Question: which of 14 crystals that contain titanium has a shear modulus of 116.85 GPa, within 5.00 GPa? We calculate the shear modulus with PET-OMat-S in UPET 0.3.1, one candidate at a time. From earlier calculations, the formation energy of each candidate is already known:

| candidate | formation energy (eV/atom) |
|---|---|
| Hf2TiVN4 (Cmmm) | −1.577 |
| ZrTiSi3Ge (C2) | −0.490 |
| Ti6NbCrC4 (P-6m2) | −0.549 |
| Ti4Nb4C5 (Cm) | −0.666 |
| TiCu2AgW (I4mm) | 0.223 |
| Ti4CoNiRh2 (P4/mmm) | −0.538 |
| TiMoSi3Ge (C2) | −0.444 |
| TiZnCu2Se2S2 (Aem2) | −0.614 |
| TiCo2MoSi2 (Pmc2_1) | −0.688 |
| HfTi7N8 (P2/m) | −1.777 |
| Ti4Al3CoCu8 (P4/mmm) | −0.125 |
| HfTi2V2N5 (R-3m) | −1.461 |
| TiVGe4 (F222) | −0.298 |
| TiTaV2C4 (C2/m) | −0.618 |

Among crystals that contain titanium, a higher formation energy has mostly gone with a lower shear modulus in earlier results, so the search uses that. First candidate: Hf2TiVN4. Its shear modulus comes out at 132.88 GPa. The result is above the target, so we move to a higher formation energy. HfTi2V2N5 has −1.461 eV/atom and gives 141.22 GPa. HfTi2V2N5 moves us away from the target instead of toward it. The formation energy alone does not settle it. We go on searching. Since that is too high, we pick a crystal with a higher formation energy, namely Ti4Nb4C5 at −0.666 eV/atom. It gives 96.63 GPa. Too low, so we go to a lower formation energy: TiCo2MoSi2 (−0.688 eV/atom), which gives 114.70 GPa. This is the crystal that was sought, with a value matching 116.85 GPa.